Searching crystals that contain aluminium for a target minimum direct gap

The question is which of 10 crystals that contain aluminium has a minimum direct gap of 6.1 eV, within 0.2 eV. We calculate the minimum direct gap one candidate at a time with HSE06 in the unnamed code. Before these calculations, the structures were relaxed with a different method, r2SCAN.

The mean atomic mass of each candidate is already known and is listed below.

```
candidate  structure  mean atomic mass (u)
LuAlO3          R-3c                 49.99
LaAlO3          R-3c                 42.78
AlIn2As3        Imm2                 80.23
Al2O3         Cmc2_1                 20.39
Sc2AlGaN4        I-4                 30.33
AlIn2Sb3        Imm2                103.65
AlIn2P3         Imm2                 58.26
Al2O3           R-3c                 20.39
Lu2ScAlO6       C2/m                 51.79
Al2O3           Cmcm                 20.39
```

Among crystals that contain aluminium, those with a higher mean atomic mass mostly have a smaller minimum direct gap, judging by earlier results. That shapes which candidate we try. Our first run is on Lu2ScAlO6, which gives 5.5 eV. Below target, so on to LaAlO3, where the mean atomic mass is lower (42.78 u). It gives 5.4 eV. That went the wrong way. LaAlO3 does not follow the rule of thumb, which tells us mean atomic mass is not all that counts. On with the search. Since the value is too low, we try Sc2AlGaN4, which has a lower mean atomic mass of 30.33 u. Result: 4.2 eV. The result for Sc2AlGaN4 goes the opposite way from what the rule of thumb suggests. Clearly more than mean atomic mass is at play here. We keep going. We fell short, so the next pick has a lower mean atomic mass. That is Al2O3 (Cmc2_1), with 20.39 u, giving 6.1 eV. This is the crystal we were looking for, so the search stops after four runs.